Here the question is at what pressure the mean nearest-neighbour distance of NbN (NiAs type) comes to 2.206 Å within 0.001 Å, and it is answered by revPBE calculations run in SIESTA. At 0, 4, 8 and 12 GPa, and at no other setting, runs could be performed.

Starting at 0 GPa, the calculation yields 2.225 Å.

It is known that pressure usually brings the atoms closer together. With the current value too high, 4 GPa is chosen next and yields 2.215 Å.

A straight line through the last two runs reaches the target at about 7.6 GPa. The nearest available setting is 8 GPa, which gives 2.207 Å.

The result meets the target of 2.206 Å within the tolerance, which ends the search.